# Finding the biaxial strain in its plane that gives Sb2Te3 (single layer) the mean nearest-neighbour distance I want

To find the biaxial strain in its plane at which Sb2Te3 (single layer) has a mean nearest-neighbour distance of 3.0713 Å (within 0.0020 Å), I ran a series of PET-OMat-S calculations with UPET 0.3.1. Only -2, -1, 0, +1 and +2 % are available as settings for the runs.

The search begins at 0 %, which gives 3.0513 Å. The value so far is too low, and since stretching a crystal usually moves its atoms apart, the next setting to try is +2 %, which gives 3.0703 Å. This is close enough to the target of 3.0713 Å, and the search ends after two runs.